**Matching a required density within crystals that contain selenium**

Among 13 crystals that contain selenium, the aim is to find one whose density equals 6.21 g/cm³ to within 0.10 g/cm³. Candidates are calculated one after another with SevenNet-l3i5+D3(BJ) in SevenNet.

The table below lists each candidate together with its mean atomic mass, which is known beforehand.

| candidate | structure | mean atomic mass (u) |
|---|---|---|
| Ga2SeS | R3m | 62.6 |
| SrSe | rock salt | 83.3 |
| Bi2TeSeS | R3m | 131.3 |
| NaBiSe2 | R-3m | 97.5 |
| MgZnSe2 | P3m1 | 61.9 |
| BiSb3Te2Se4 | Pm | 114.5 |
| Mg7HgSe2S6 | Cm | 45.1 |
| WMoSe2S2 | P-6m2 | 83.6 |
| GaIn3Te2Se2 | Cm | 103.4 |
| Sr4SeS3 | Pm-3m | 65.7 |
| Pt2Sn2SeS7 | Cm | 77.6 |
| Ca2Al2Se5 | P-3m1 | 58.8 |
| Ga4Se3S | Pm | 68.5 |

Among crystals that contain selenium, a higher mean atomic mass mostly goes with a higher density, according to earlier results. The search makes use of this.

Starting with Ga4Se3S, the density is found to be 4.77 g/cm³. Because the result is too low, NaBiSe2 is calculated next. Its mean atomic mass of 97.5 u is higher, and it yields 6.25 g/cm³. With this result the search for a crystal matching 6.21 g/cm³ is complete.